The task is to find the strain along [1-100] under uniaxial stress at which the uniaxial stress of Si4Ge (R-3m) reaches 2.169 GPa, within 0.200 GPa. PBE calculations in Quantum ESPRESSO 7.5 provide the answer. The available runs cover -1.5, -0.75, +0.75 and +1.5 % and no settings in between.

The first run, at -1.5 %, gives -2.273 GPa.

The current result is too low, and more stretching needs more tensile stress. The search therefore tries -0.75 % next and obtains -1.124 GPa.

From the last two runs, a linear estimate gives about +1.40 %. The closest setting is +1.5 %, and it gives 2.249 GPa.

This is close enough to 2.169 GPa to meet the tolerance, so no further runs follow.

For reference, the table lists each run described above in order of execution.

```
strain (%),uniaxial stress (GPa)
-1.5,-2.273
-0.75,-1.124
1.5,2.249
```